# Finding a target transverse speed of sound among crystals that contain cadmium

We calculate the transverse speed of sound of 13 crystals that contain cadmium one after another, with SevenNet-0 in SevenNet, until one lands within 0.080 km/s of 2.979 km/s. The table lists the mean nearest-neighbour distance of every candidate, taken from earlier calculations.

\begin{tabular}{lrr}
\hline
candidate & structure & mean nearest-neighbour distance (Å) \\
\hline
ZnCdO2 & P3m1 & 2.0520 \\
CdSnO3 & R32 & 2.1406 \\
GaCdCuS3 & Cc & 2.3381 \\
Cd2SiGeN4 & Pc & 1.9202 \\
Cd2SnSe3 & P-3m1 & 2.9023 \\
Cd2TeSe & P3m1 & 2.7383 \\
Mg3CdO4 & P3m1 & 2.0144 \\
In2CdAg5 & I4/mmm & 3.0030 \\
Cd2TeS & P3m1 & 2.6501 \\
CdAl2O4 & Cmcm & 1.9693 \\
Li2CdSnS4 & I-42m & 2.4527 \\
MgAlGa3CdO8 & R3m & 1.9899 \\
ZnCd4Te4Se & R3m & 2.7614 \\
\hline
\end{tabular}

Earlier results on crystals that contain cadmium guide the selection. Where the mean nearest-neighbour distance is larger, the transverse speed of sound is mostly lower.

The candidate CdSnO3 goes first and gives 2.551 km/s.

The value is too low. Next comes Cd2SiGeN4, with a smaller mean nearest-neighbour distance of 1.9202 Å, and it gives 3.343 km/s.

A straight line through the last two results puts the target at a mean nearest-neighbour distance of about 2.0215 Å. Of the remaining candidates, Mg3CdO4 comes closest (2.0144 Å) and gives 2.974 km/s.

This crystal is the one the search looks for, and the search ends after three runs.